At which strain along [11-20] under uniaxial stress does the density of ZnSiO3 (R32) reach 5.272 g/cm³, within 0.004 g/cm³? Calculations with PBEsol in VASP answer this. The available settings are 0, +1.5, +3 and +4.5 %, and no other values can be run.

Starting at +1.5 %, we obtain 5.247 g/cm³. The value so far is too low. Since stretching a crystal usually lowers its density, the next setting to try is 0 %, which gives 5.271 g/cm³. No more runs are needed, since this result is within the tolerance of the target.